At which biaxial strain in the (0001) plane does the strain normal to the plane of GaIn3N4 (P3m1) come to -1.05 %, within 0.10 %? We answer this with PBE calculations in VASP. Calculations can be run at -2, -1, +1 and +2 % and at no other settings.

The first result, at +1 %, is -0.64 %.

So far the result is too high, and a crystal that is stretched in a plane usually gets thinner across it. The search therefore moves to +2 %, giving -1.29 %.

The target of -1.05 % lies between the results for +1 % and +2 %, which are neighbouring settings, but neither result is within tolerance. The closest is +2 %, with -1.29 %. A straight line between the two results reaches the target at about +1.6 %.